This section looks for a net spin moment per atom of 1.026 μB, within 0.020 μB, among 8 crystals that contain ruthenium. We compute the net spin moment per atom of each candidate separately, with revPBE in Quantum ESPRESSO 7.5. A separate relaxation with PBE gave the crystal structures used here.

Earlier calculations provide the density of states near the Fermi level for each candidate, as listed in the table.

| candidate | DOS within 0.2 eV of the Fermi level (states/eV per atom) |
|---|---|
| AlNi6Ru (P4/mmm) | 1.03 |
| BaSrRu2O6 (Imm2) | 0.39 |
| SrRuO3 (Imma) | 0.38 |
| Co2NiRu (Pmm2) | 1.19 |
| Ba2TaRuO6 (P4/mmm) | 0.29 |
| RuBiO3 (R3m) | 0.53 |
| BaRu2PbO6 (Imm2) | 0.39 |
| Sr2HfRuO6 (P4/mmm) | 0.49 |

The choice follows a trend seen in earlier results for crystals that contain ruthenium. Those with a higher density of states near the Fermi level mostly have a larger net spin moment per atom.

1. For BaRu2PbO6, the first candidate, the net spin moment per atom is 0.383 μB.
2. The value falls short of the target. A higher density of states near the Fermi level is called for. AlNi6Ru has 1.03 states/eV per atom and gives 0.485 μB.
3. Since the result is too low, Co2NiRu comes next. Its density of states near the Fermi level of 1.19 states/eV per atom is higher. The calculation gives 1.016 μB.

This meets the target of 1.026 μB, so the search ends here.